Search among crystals that contain tantalum for a target Debye temperature

The question addressed was which of 9 crystals that contain tantalum would have a Debye temperature of 565.6 K with a tolerance of 10.0 K. Calculations with PET-OMat-S in UPET 0.3.1 were performed on one candidate at a time. The following table records the mean nearest-neighbour distance of the candidates, taken from calculations made earlier.

| candidate | mean nearest-neighbour distance (Å) |
|---|---|
| HfTa2WSi4 (Pm) | 2.5338 |
| TaInPt (half-Heusler) | 2.7127 |
| Ta2V2Si4As3P (I4mm) | 2.5554 |
| Ta2NbAl9 (Fmmm) | 2.7284 |
| TaVNi6 (Pmm2) | 2.4816 |
| Ta2WMo3 (P4/mmm) | 2.7694 |
| TaNbN2 (P-6) | 2.0876 |
| TiTaCu (P4/nmm) | 2.7050 |
| Ta3AlRu2 (P4/mmm) | 2.7604 |

Earlier results for crystals that contain tantalum showed that those with a larger mean nearest-neighbour distance mostly had a lower Debye temperature, and this guided the choice of candidates.

1. Starting with TiTaCu, the calculation gave 282.6 K.
2. Being too low, the result led to the choice of TaNbN2, a crystal with a smaller mean nearest-neighbour distance of 2.0876 Å, which yielded 578.6 K.
3. The value lay above the target, so the search moved to a larger mean nearest-neighbour distance. For TaVNi6, with 2.4816 Å, the calculation gave 427.3 K.

The search ended without a match. The results so far, together with the rule that guided the search, placed the mean nearest-neighbour distance of the wanted crystal between 2.0876 Å and 2.4816 Å, but none of the untried candidates had a mean nearest-neighbour distance in that range. The closest result was that of TaNbN2, at 578.6 K.